We want to find, among 12 crystals of space group P3m1, one whose effective hole mass is 1.1 mₑ to within 0.1 mₑ. Each candidate is calculated in turn with PBE in SIESTA. Below is the band gap of every candidate as obtained in earlier calculations.

```
candidate	band gap (eV)
SiSn3O8	1.53
Mg2Cd2HgS5	0.88
LaLuO3	4.07
Mg2Zn4SeS5	1.93
ScAl2InN4	1.55
MgZn5Hg2Te8	0.46
Al2InP3	1.34
YScN2	1.42
Cd6SeS5	0.80
Zn2TeSe	0.71
Mg2Cd2HgSe5	0.50
Mg2Cd2HgTe5	0.64
```

The choice is guided by a pattern seen in earlier results for crystals of space group P3m1: a larger band gap mostly comes with a larger effective hole mass.

The first candidate is Cd6SeS5, and its effective hole mass comes out as 0.4 mₑ. Below target. A candidate with a larger band gap is taken: Mg2Zn4SeS5, band gap = 1.93 eV, giving 0.7 mₑ. Because the result is too low, we choose LaLuO3 next, whose band gap of 4.07 eV is larger. Its value is 1.1 mₑ. Since the result agrees with the target value, 1.1 mₑ, within the tolerance, this is the crystal we wanted.